Using PET-OMat-S in UPET 0.3.1, we calculate the Debye temperature of 13 crystals of space group R3m one by one until one reaches 744 K within 20 K.

Each candidate's mean atomic mass is known beforehand:

```
candidate,mean atomic mass (u)
GaIn4Sb3P2,96
Si4SnC5,29
ZrNbSiB,56
In8SbAs2P5,84
Al4Sb3As,69
AlGa6As4N3,56
TiCrCN,31
HgCdSe2,118
ZnHg3Se3S,117
Mg2Cd2TeSe3,80
TiTaW5Mo,155
SiSn2Pb,118
HfTi4C2N3,44
```

Among crystals of space group R3m, a higher mean atomic mass has mostly gone with a lower Debye temperature in earlier results, and the choice follows this.

In8SbAs2P5 comes first and gives 247 K. Below target. The next candidate, Si4SnC5, has a lower mean atomic mass of 29 u and gives 878 K. Linear estimate from the last two results: mean atomic mass about 41 u. Nearest remaining: HfTi4C2N3, with 44 u, giving 731 K. The target of 744 K is met, and the search ends with this crystal.